For K5ICl4 (R-3m), we want a maximum zone-centre phonon frequency without LO shift of 226.9 cm⁻¹ (within 2.0 cm⁻¹) and ask which pressure gives it. Calculations with PBEsol in VASP were used to find out. The calculations could be done at 0, 1, 2 and 4 GPa only.

The first run, at 2 GPa, gives 210.7 cm⁻¹. That falls short of the target. To find out which direction helps, we made a second run at 1 GPa and got 200.2 cm⁻¹.

The linear estimate from the last two runs is about 3.5 GPa. We used 4 GPa, the nearest available setting, which gives 227.7 cm⁻¹. That lies within the tolerance of the target, so no more runs are needed.